The search concerns 12 crystals of space group P4/mmm that contain silver, and the goal is a bulk modulus of 82.5 GPa, within 5.0 GPa. With PET-MAD-S 1.6 in UPET, the candidates are calculated one at a time.

As a starting point, the formation energy of each candidate is taken from earlier calculations and shown in the table.

```
candidate     formation energy (eV/atom)
AgIr2W                           −0.0052
CsAgClF                          −1.4675
Cs2AgAsCl6                       −1.3905
Cs2YAgCl6                        −2.1309
ZnInAg6                          −0.0202
NaSc2AgTe3Se                     −1.0978
NaAgCl2                          −1.3834
InCuAgAu                         −0.0338
InAg2Au                          −0.0995
La2MgTlAg4                       −0.2716
CaAg2IN                          −0.3270
Al5AgWMo                         −0.0665
```

Earlier results for crystals of space group P4/mmm that contain silver show that those with a higher formation energy mostly have a higher bulk modulus. This trend guides the choice of candidates.

For InCuAgAu, the first candidate, the calculation gives 96.1 GPa. This is too high, so a crystal with a lower formation energy comes next: La2MgTlAg4, with −0.2716 eV/atom. It gives 56.7 GPa. A straight line through the last two results puts the target at a formation energy of about −0.1159 eV/atom. Of the crystals left, InAg2Au comes nearest, at −0.0995 eV/atom, and gives 78.6 GPa. Here the target of 82.5 GPa is met, and the crystal in question has been found after three runs.